### The strain along [0001] under uniaxial stress that gives CoPd (WC type) a chosen maximum zone-centre phonon frequency without LO shift

The search varies the strain along [0001] under uniaxial stress until the maximum zone-centre phonon frequency without LO shift of CoPd (WC type) matches 272.83 cm⁻¹ within 1.00 cm⁻¹, using EAM in LAMMPS 22 Jul 2025. Only the settings -1.5, -0.75, 0, +0.75 and +1.5 % are available for this search.

At 0 %, the first calculation gives 261.62 cm⁻¹. That falls short of the target. To learn which way to go, a second run at -0.75 % follows and returns 267.51 cm⁻¹. A straight line through the last two runs reaches the target at about -1.43 %. The nearest available setting is -1.5 %, and it gives 273.35 cm⁻¹. This result is close enough to 272.83 cm⁻¹, and the search ends after three runs.